# Choice of biaxial strain in the (001) plane for a target density in CaSe (rock salt)

For CaSe (rock salt), the density is to be brought to 3.97 g/cm³, within 0.01 g/cm³, by choice of biaxial strain in the (001) plane. Each run is a calculation with PBEsol in GPAW 26.7.0. The calculations are restricted to the settings -1.2, 0, +1.2 and +2.4 %.

A first calculation at +1.2 % returns 3.82 g/cm³.

The value so far is too low. Since stretching a crystal usually lowers its density, the next run uses −1.2 %. It gives 3.98 g/cm³. The tolerance is met, so no further run is needed.